The task was to find the biaxial strain in the (001) plane at which the density of states near the Fermi level of CoGe2 (rutile) reached 0.461 states/eV per atom, within 0.005 states/eV per atom. This was answered with calculations using r2SCAN in the unnamed code. Runs could be carried out only at 0, +1, +2 and +3 %.

We started at +3 %, which gave 0.547 states/eV per atom.

The opening run sat at one end of the range of settings, and its result was too high. That left settings on one side only, and the run at +1 % that followed gave 0.461 states/eV per atom. That result was close enough to 0.461 states/eV per atom, so the search stopped after two runs.